At which biaxial strain in the (010) plane does the minimum direct gap of Si (C2/m) reach 1.06 eV within 0.03 eV? Determined by calculations with rMS-RPBEl in VASP 6.6.1. Geometries come from a relaxation with HSE06. The available settings are limited to 0, +1.2, +2.4 and +3.6 %.

At 0 %: 0.79 eV.

+2.4 % is tried next, as the first run, made at the outermost setting, came out too low and left settings on one side only. Result: 1.26 eV.

By a straight line through the last two runs, the target lies at about +1.4 %. Run at +1.2 %, the nearest available: 1.04 eV.

The search is complete after three runs, as this result lies within tolerance.

The table lists every run in the order performed.

| strain (%) | minimum direct gap (eV) |
|---|---|
| 0 | 0.79 |
| 2.4 | 1.26 |
| 1.2 | 1.04 |